### Finding the strain along [0001] under uniaxial stress at which TaNbCo6 (P-6m2) has the desired transverse strain

For TaNbCo6 (P-6m2), the strain along [0001] under uniaxial stress is sought at which the transverse strain equals 0.283 % to within 0.060 %. The calculations use r2SCAN in VASP. Runs may be made at -2.4, -1.2, +1.2 and +2.4 %. No other settings are possible.

A first run is made at -2.4 %. It gives 0.658 %.

As a crystal that is stretched in one direction usually shrinks across it, and the present result is too high, the setting -1.2 % lies on the appropriate side. Its run gives 0.325 %.

This agrees with the target of 0.283 % within the tolerance. The search stops.